## Screening crystals of three elements for a given minimum direct gap

The aim is to find which of 11 crystals of three elements has a minimum direct gap of 0.909 eV, to within 0.100 eV. The minimum direct gap is calculated for one candidate at a time with vdW-DF3-opt2 in Quantum ESPRESSO 7.5. Each structure had already been relaxed with r2SCAN, and these calculations were performed on the resulting geometries.

For each candidate, the mean atomic mass is available in advance, as follows.

| candidate | mean atomic mass (u) |
|---|---|
| HfGe2N4 (R3m) | 54.3 |
| Ca3MgO4 (Cmmm) | 26.1 |
| ZnCd2S3 (P3m1) | 64.4 |
| MgCdSe2 (R3m) | 73.7 |
| HfNiGe (half-Heusler) | 103.3 |
| TlAgTe (P4/nmm) | 146.6 |
| Li3SbO4 (P-43n) | 25.8 |
| Na3SbO4 (P-43n) | 31.8 |
| MgCdTe2 (R3m) | 98.0 |
| LaTaO4 (C2/c) | 64.0 |
| TlAgTe (Pnma) | 146.6 |

Among crystals of three elements, a higher mean atomic mass has mostly gone with a smaller minimum direct gap in earlier results. This trend is used to choose which candidate to try.

First to be calculated is LaTaO4, with a minimum direct gap of 4.275 eV. The result lies above the target. The next choice, TlAgTe (P4/nmm), has a higher mean atomic mass of 146.6 u and gives 0.855 eV. This meets the target of 0.909 eV to within tolerance, and the search among the crystals ends.